### Which of the films with (10-10) faces has the wanted surface energy

We search 9 films with (10-10) faces for one with a surface energy of 0.93 J/m². A deviation of up to 0.08 J/m² is accepted. Each candidate is calculated in turn with PET-OMat-S in UPET 0.3.1.

For each candidate, earlier calculations provide the mean nearest-neighbour distance. The table collects these values.

| candidate | crystal structure | film | mean nearest-neighbour distance (Å) |
|---|---|---|---|
| ZrHfC2(10-10) | R-3m | 4.8 Å | 2.157 |
| Pb6SeS5(10-10) | P-3m1 | 10.9 Å | 2.789 |
| Ni2Cu7(10-10) | P-31m | 7.5 Å | 2.450 |
| MgAl2AgAu2(10-10) | P-3m1 | 3.9 Å | 2.640 |
| IrSn(10-10) | NiAs type | 13.8 Å | 2.687 |
| Ti4Al2CN(10-10) | P-3m1 | 13.0 Å | 2.253 |
| NiCuTe2(10-10) | P-3m1 | 3.6 Å | 2.616 |
| Al2Cu(10-10) | CdI2 type | 5.0 Å | 2.464 |
| CaLiAs(10-10) | P-62m | 12.4 Å | 2.778 |

We use a rule from earlier results for films with (10-10) faces. In these crystals, the surface energy mostly falls as the mean nearest-neighbour distance rises. So a larger mean nearest-neighbour distance points to a lower surface energy.

The first crystal tried is MgAl2AgAu2(10-10). The result is 1.04 J/m².

The result is too high. The search moves to a larger mean nearest-neighbour distance. The next candidate is IrSn(10-10), at 2.687 Å. It yields 1.08 J/m².

IrSn(10-10) did not bring the value closer to the target. The rule of thumb fails in this case. So the mean nearest-neighbour distance does not settle everything. We go on with the search. Since the result is too high, the next candidate has a larger mean nearest-neighbour distance. It is CaLiAs(10-10), whose mean nearest-neighbour distance is 2.778 Å. The calculation gives 0.87 J/m².

This value is close enough to 0.93 J/m². The search is complete after three runs.